### Share of Sn replaced by Ti as a control on the longitudinal speed of sound of SnO2 (I4_1/amd)

Using MACE-MPA-0 in MACE, we searched for the share of Sn replaced by Ti giving a longitudinal speed of sound of 7.385 km/s for SnO2 (I4_1/amd), to within 0.100 km/s. The search was limited to the settings for which runs were possible, namely 0, 25, 75 and 100 %.

The search began at 25 %, with a result of 6.178 km/s. The value was below the target, and the direction was not yet known, so we tried 75 % next. This gave 7.409 km/s. It was within the tolerance, so the search stopped there.